Finding the pressure that gives SrSnSe3 (cubic perovskite) the shortest interatomic distance I want

To find the pressure at which SrSnSe3 (cubic perovskite) has a shortest interatomic distance of 2.636 Å (within 0.006 Å), I ran a series of PBE calculations with the unnamed code. Only -1, 0, 0.3, 0.7, 1.5, 3, 5, 7.5 and 10 GPa are available as settings for the runs.

Starting at -1 GPa, the calculation yields 2.683 Å. Because pressure usually brings the atoms closer together, a result that is too high points toward 0 GPa. Running that setting gives 2.661 Å. Following a linear estimate based on the last two runs, the target lies near 1.14 GPa. The nearest available choice, 1.5 GPa, gives 2.634 Å. That meets the target within the tolerance, so we can stop here.